# Matching a set maximum zone-centre phonon frequency without LO shift within crystals that contain indium

Which of the 14 crystals that contain indium reaches a maximum zone-centre phonon frequency without LO shift of 674 cm⁻¹, within 20 cm⁻¹, follows from calculations with SevenNet-0 in SevenNet, run for one candidate at a time.

The table below lists the bulk modulus for each candidate, taken from earlier calculations.

| candidate | structure | bulk modulus (GPa) |
|---|---|---|
| InCu4Pd | F-43m | 131.45 |
| AlIn3O6 | R3 | 160.18 |
| YAlIn2N4 | Cmmm | 188.53 |
| Al3InO6 | R3 | 194.45 |
| InN | rock salt | 164.45 |
| YScInN3 | I4mm | 163.31 |
| AlInCu2O4 | C2/m | 139.93 |
| YInO3 | R32 | 143.29 |
| Ga2In4As5P | C2 | 47.72 |
| ScZn4InO7 | P6_3/mmc | 138.07 |
| KInPd | half-Heusler | 31.27 |
| TaInSi2O8 | I-4m2 | 214.94 |
| GaInAs2 | P-4m2 | 47.60 |
| LuGaIn2 | P4/mmm | 53.27 |

For crystals that contain indium, earlier results link a higher bulk modulus to a higher maximum zone-centre phonon frequency without LO shift in most cases. The choice of the next candidate follows this trend.

YAlIn2N4 comes first and gives 575 cm⁻¹. Since the value lies below the target, the search picks TaInSi2O8, whose bulk modulus of 214.94 GPa is higher. It gives 979 cm⁻¹. A straight line through the last two results reaches the target at a bulk modulus near 195.00 GPa. Nearest among those left is Al3InO6 (194.45 GPa), with a result of 681 cm⁻¹. The search ends here, after three runs, with this crystal as the answer.